Crystals that contain silicon: selection by effective hole mass

This report covers a search among 10 crystals that contain silicon for an effective hole mass of 2.37 mₑ within 0.10 mₑ. Each candidate is calculated separately with PBEsol in Quantum ESPRESSO. The crystal structures were relaxed with PBE beforehand.

For each candidate, the minimum direct gap from earlier calculations is as follows.

```
candidate  structure  minimum direct gap (eV)
SiC         wurtzite                    3.829
TiSiC2          P3m1                    1.307
ZrSi5N8         R-3m                    1.483
HfSi5N8         R-3m                    1.824
Hf3Si3N8         P-6                    2.230
SiGe        wurtzite                    0.318
ZrHfSi2O8      I-4m2                    4.990
Hf2SiSnO8      I-4m2                    3.301
SiGe3O8           C2                    3.592
Si2SnC3         P3m1                    2.401
```

The choice of candidates follows a trend seen earlier for crystals that contain silicon. Where the minimum direct gap is larger, the effective hole mass is mostly larger as well.

Run 1: SiC, 0.72 mₑ. Below target. The next candidate, ZrHfSi2O8, has a larger minimum direct gap of 4.990 eV and returns 2.39 mₑ. The search ends here with this crystal. Total: two runs.